This search concerns AlAg (Cmmm). We want the pressure at which its lattice parameter a is 2.8597 Å, within 0.0020 Å. All runs use PBEsol in VASP. The available settings are 0, 2.5, 5 and 10 GPa. No other values can be used.

The first run is at 0 GPa. It gives 2.8724 Å. The value so far is too high. Since pressure usually shortens the lattice parameters, we move to 5 GPa. It gives 2.8458 Å.

A linear estimate from the last two runs gives about 2.4 GPa. The nearest setting available is 2.5 GPa. There we get 2.8585 Å. That meets the target of 2.8597 Å. No more runs are needed.